At which biaxial strain in the (10-10) plane does the volume per atom of Zn3HgS4 (P3m1) come to 21.326 Å³, within 0.050 Å³? We find out with MACE-MPA-0 in MACE. Only a fixed set of settings is available: -2, -1, 0, +1 and +2 %.

Run one uses −1 % and yields 21.543 Å³. Physics points the way here: stretching a crystal usually gives it more volume. With the value too high, we pick −2 %. The result is 21.313 Å³. That is close enough to 21.326 Å³, and we stop here after two runs. To hit 21.326 Å³ exactly, the setting would be about −1.94 %, by interpolation between the runs.